# A beginner's guide to choosing among crystals of space group Fm-3m that contain oxygen by lattice parameter a

The task is to pick, from 14 crystals of space group Fm-3m that contain oxygen, the one whose lattice parameter a is 7.673 Å within 0.040 Å. We work through the candidates one by one, using LDA in Quantum ESPRESSO 7.5.

Each candidate's mean atomic mass is known in advance and appears in the table.

```
candidate  mean atomic mass (u)
Sr2HfFeO6                  50.6
Sr2LaHfO6                  58.9
Ca2MgSO6                   23.3
Ba2YNbO6                   55.2
Sr2HfTiO6                  49.8
Na2NbSbO6                  35.7
Ca2SiGeO6                  27.7
Ba2MgSO6                   42.7
Ba2TaAlO6                  57.9
K2NbSbO6                   38.9
BaSrZr2O6                  50.3
Sr2ZnMoO6                  43.3
Ba2ZrTiO6                  51.0
Sr2FeCoO6                  38.6
```

For crystals of space group Fm-3m that contain oxygen, earlier results suggest that a higher mean atomic mass usually goes with a larger lattice parameter a. This helps us decide which candidate to try. We start with Sr2HfFeO6. The calculation gives 7.733 Å. To bring the value down toward the target, we try Sr2HfTiO6, with a lower mean atomic mass of 49.8 u. The result is 7.922 Å. For Sr2HfTiO6 the value went the wrong way, which the rule of thumb did not predict. This shows the mean atomic mass is only part of the story, and the search continues. We are above the target, so we go to Ba2MgSO6, whose mean atomic mass of 42.7 u is lower. This gives 7.697 Å. This lies within the tolerance, so the search ends with this crystal.